In this protocol the formation energy of 9 crystals that contain zinc is calculated one crystal after the other with MACE-MPA-0+D3(BJ) in MACE until one of them reaches -2.284 eV/atom within 0.070 eV/atom.

The table below gives, for each candidate, the volume per atom obtained in earlier calculations.

| candidate | volume per atom (Å³) |
|---|---|
| ZnSnO3 (P2/c) | 11.4 |
| ZnCdH4O4 (P2/m) | 9.2 |
| Zn3Cd5S8 (Cm) | 22.9 |
| ZnSn5O6 (Cm) | 18.1 |
| La2ZnSnO6 (Fm-3m) | 13.0 |
| Mg3ZnO4 (R-3m) | 9.5 |
| La2ZnSiO6 (P4/mmm) | 11.3 |
| Mg2ZnCd2S5 (Imm2) | 22.9 |
| ZnBeHgTe3 (Cm) | 28.1 |

In earlier results for crystals that contain zinc, those with a larger volume per atom have mostly shown a higher formation energy too, and the selection of candidates relies on this.

We begin with Zn3Cd5S8, and the calculation gives -0.737 eV/atom. This is too high, so the next candidate should have a smaller volume per atom. We choose La2ZnSiO6, whose volume per atom is 11.3 Å³, and obtain -2.986 eV/atom. From the last two results on a straight line, the target lies at about 14.9 Å³ in volume per atom. The run on La2ZnSnO6 (13.0 Å³) gives -2.587 eV/atom. To raise the value toward the target, a crystal with a larger volume per atom is chosen next: ZnSn5O6, at 18.1 Å³, which gives -1.421 eV/atom. In total, four runs were carried out, and the search ends without locating the wanted crystal. From the trend in the results and the guiding rule, its volume per atom ought to lie between 13.0 Å³ and 18.1 Å³, but the remaining candidates all fall outside this window. The nearest value found belongs to La2ZnSnO6 and amounts to -2.587 eV/atom.